We want to find the pressure that brings the density of YSe (rock salt) to 6.135 g/cm³, with a tolerance of 0.010 g/cm³, using r2SCAN calculations in GPAW 26.7.0. Only the settings 0, 1.5, 3 and 4.5 GPa are open to calculation, so the search proceeds over this list alone.

Our first run is made at 0 GPa, and it gives 5.851 g/cm³.

So far the value is too low. Since pressure raises the density, the next setting should lie on the side that corrects this, and we therefore try 1.5 GPa, which gives 5.952 g/cm³.

From a linear estimate through the last two runs, the target should lie near 4.2 GPa. The closest setting on offer is 4.5 GPa, which gives 6.138 g/cm³.

The result lies within the tolerance, and the search for 6.135 g/cm³ is complete after three runs.